We sought the biaxial strain in the (001) plane at which the volume per atom of V6GeSn (Pm-3) reaches 14.89 Å³ within 0.05 Å³, using PBE calculations in VASP 6.6.1. Calculations are available only at the following settings: -3, -1.5, 0, +1.5 and +3 %.

The first setting, 0 %, gives a value of 14.41 Å³.

Because stretching a crystal usually gives it more volume, a value that is too low indicates on which side the target lies. The next run was therefore made at +3 % and yielded 14.91 Å³.

The tolerance is thus satisfied, and the search terminates after two runs.

By interpolation, the setting that would give exactly 14.89 Å³ is estimated at about +2.88 %.